### Finding the biaxial strain in the (001) plane at which Sr2HfSnO6 (P4/m) reaches a chosen volume per atom

The task is to find the biaxial strain in the (001) plane at which Sr2HfSnO6 (P4/m) has a volume per atom of 13.48 Å³, to within 0.03 Å³, using calculations with LDA in SIESTA. Keep in mind that runs are available only at -1, 0, +1 and +2 %, so the answer has to be one of these values.

We begin with a run at 0 %, which gives 13.11 Å³.

Since the value is too low and stretching a crystal usually gives it more volume, there is no need to test settings on the other side. The next run, at +1 %, produces 13.30 Å³.

Fitting a straight line through the last two runs, we expect the target at about +1.9 %, so the next run is at +2 %, the nearest possible setting. It gives 13.49 Å³.

This lies within the tolerance of the target, so the search ends here.

For reference, all of these runs are collected in the following table in the order they were made.

| strain (%) | volume per atom (Å³) |
|---|---|
| 0 | 13.11 |
| 1 | 13.30 |
| 2 | 13.49 |